### Working out the biaxial strain in the (0001) plane needed for a given in-plane stress in BP (wurtzite)

What we set out to find was the biaxial strain in the (0001) plane that brought the in-plane stress of BP (wurtzite) to -8.9 GPa within 0.9 GPa, using GFN1-xTB calculations in tblite 0.8.0. Only the settings -2, -1, +1 and +2 % are admissible for the calculations.

The first run, at +2 %, gave 7.8 GPa. At this point the value was too high. We knew that more stretching needs more tensile stress, so we moved to +1 %, which gave 4.1 GPa.

Joining the last two results with a straight line pointed to about -2.5 % for the target. The run at -2 %, the nearest available setting, gave -9.3 GPa. That landed within the tolerance, which ended the search.